Which of 13 single layers has an electron affinity of 3.92 eV, within 0.10 eV? We calculate the electron affinity with PBEsol in the unnamed code, one candidate at a time. Before we start, it helps to look at the band gap of each candidate, which is known from earlier calculations.

```
candidate   band gap (eV)
SnS                 1.260
Ge2BrN              0.826
AlGaIn2Se4          1.514
ZrSe2               0.334
AlN                 2.979
ZnGa2Se4            0.456
ZnCl2               4.631
Li3ScGa2S6          2.397
As2S3               1.875
PdPtBrCl3           1.273
CdPb2Br6            2.933
CrIO                0.179
AlClO               5.891
```

A useful pattern from earlier results: among single layers, a larger band gap mostly comes with a smaller electron affinity. We will use this as a guide. First up is As2S3, for which we obtain 3.80 eV. To bring the value up toward the target, we try AlGaIn2Se4, with a smaller band gap of 1.514 eV. The result is 3.84 eV. This crystal matches the target closely enough, and the search is complete.